At which isotropic strain does the volume per atom of Ta2N (P-3m1) reach 13.12 Å³, within 0.08 Å³? Calculations with r2SCAN+rVV10 in the unnamed plane-wave code can answer this. Runs were possible at a fixed set of settings only. These were -5.87, -1.79, -0.96, 0, +0.35 and +4 %.

The first run is at 0 %. It gives 13.26 Å³. The search tries −5.87 % next and gets 11.06 Å³. The reason for this choice is simple. The value was too high, and a stretched lattice has more volume per atom. Somewhere between −5.87 % and 0 % is the right setting. We test −0.96 % and get 12.88 Å³. Between −0.96 % and 0 % there are no other settings to try. Their results fall on either side of 13.12 Å³, but neither is close enough. The nearer one is 0 %, which gives 13.26 Å³. A straight line between the two results crosses the target at about −0.35 %.